The following question is considered: at which biaxial strain in the (001) plane is a mean nearest-neighbour distance of 2.2352 Å obtained for BeNi (CsCl type), within 0.0002 Å? It is answered by calculations with PBEsol in VASP. The settings open to calculation are restricted to -1.6, -0.8, 0, +0.8 and +1.6 %.

The first run, at 0 %, gives 2.2375 Å.

The value obtained so far is too high. Since stretching a crystal usually moves its atoms apart, the next run is made at -0.8 %, which gives 2.2352 Å.

This is within the tolerance, and the search ends.